# Locating the pressure at which CsAu (CsCl type) attains a given band gap

For CsAu (CsCl type), the question is which pressure brings the band gap to 0.901 eV, within 0.020 eV. This is answered by calculations with mBJ in VASP. The calculations start from structures that had been relaxed with PBEsol. Runs are limited to 0, 1.5, 3 and 4.5 GPa, and no intermediate settings are available.

We begin at 4.5 GPa, which gives 0.600 eV.

At the extreme setting used first, the value was too low. Settings on one side are therefore the only ones left, and 3 GPa was tried next. It gave 0.781 eV.

From the last two runs, a linear estimate puts the target at roughly 2.0 GPa. The run at 1.5 GPa, the nearest available setting, gives 0.905 eV.

This value, 0.905 eV at 1.5 GPa, meets the target of 0.901 eV, so three runs were sufficient.